TaCr2 (P6_3/mmc): choosing the pressure to reach a given volume per atom

I searched for the pressure at which the calculated volume per atom of TaCr2 (P6_3/mmc) equals 12.57 Å³ within 0.04 Å³. All runs used PBEsol in the unnamed plane-wave code. I could run the calculations only at the following settings: 0, 5, 10, 15 and 20 GPa.

The first run, at 0 GPa, gave 13.46 Å³. The last result was too high, and because pressure lowers the volume per atom, the following run used 10 GPa. It returned 12.99 Å³.

The last two runs, joined by a straight line, point to about 18.9 GPa. I therefore calculated at 20 GPa and obtained 12.59 Å³. The result meets the target of 12.57 Å³ within the tolerance, which ended the search after three runs.